# Locating the biaxial strain in the (001) plane that yields a desired in-plane stress for TiTaAl6 (P4/mmm)

At which biaxial strain in the (001) plane does the in-plane stress of TiTaAl6 (P4/mmm) reach 1.638 GPa, within 0.300 GPa? We answer this with PBE calculations in VASP 6.6.1. Runs can be carried out only at -1, -0.5, +0.5 and +1 %, with no intermediate settings.

The search begins at +1 %, with a result of 2.792 GPa. The value obtained so far is too high. It is known that more stretching needs more tensile stress, so the search moves to −0.5 % and obtains −1.510 GPa. The last two results, joined by a straight line, meet the target at roughly +0.60 %. At +0.5 %, the nearest setting, the calculation yields 1.439 GPa. No further adjustment is required, as this result meets the tolerance.